At which thickness of a film with (110) faces does the mean nearest-neighbour distance of Ga2GeTe (I-42d) reach 2.495 Å, within 0.001 Å? HSE06 calculations in the unnamed code answer this. Calculations are available only at 4.2, 8.4, 12.6 and 16.8 Å.

Run one, at 16.8 Å: 2.517 Å. The opening run, at an extreme setting, gave too high a value. That leaves settings on a single side. Next is 8.4 Å, with a result of 2.514 Å. That moved toward the target but fell short, so the search continues to 4.2 Å, which gives 2.495 Å. That result meets the target of 2.495 Å within the tolerance. The search stops after three runs.

All runs described above are listed below in the order they were made.

| thickness (Å) | mean nearest-neighbour distance (Å) |
|---|---|
| 16.8 | 2.517 |
| 8.4 | 2.514 |
| 4.2 | 2.495 |